The biaxial strain in its plane that gives TaSeS (single layer) a chosen mean nearest-neighbour distance

Runs with PBE in GPAW search for the biaxial strain in its plane that brings the mean nearest-neighbour distance of TaSeS (single layer) to 2.5377 Å, within 0.0020 Å. At 0, +1, +2 and +4 % a run is possible, and at no other setting.

Starting at 0 % yields 2.5254 Å. Current value: too low. It is known that stretching a crystal usually moves its atoms apart. Accordingly, +2 % comes next and gives 2.5424 Å. By a linear estimate, the target lies near +1.4 %. The next run uses the nearest setting, +1 %, and returns 2.5337 Å. Between +1 % and +2 %, two neighbouring settings, the result passes 2.5377 Å. Neither is close enough. +1 % is nearest, with 2.5337 Å. By a straight line, the target would be reached at about +1.5 %.